Finding the strain along [001] under uniaxial stress at which Ga2In2SbAs2P (Pmm2) reaches a target uniaxial stress

Calculations with PBEsol+D3(BJ) in GPAW are used to determine the strain along [001] under uniaxial stress at which the uniaxial stress of Ga2In2SbAs2P (Pmm2) equals 0.5 GPa, within a tolerance of 0.1 GPa. Runs are available at -1.6, -0.8, +0.8 and +1.6 % and at no other settings.

Starting at -1.6 %, the value comes out as -0.8 GPa. Because the current value is too low and more stretching needs more tensile stress, the setting is moved accordingly. The run at +0.8 % gives 0.4 GPa. This agrees with the target of 0.5 GPa within the tolerance, which concludes the search after two runs.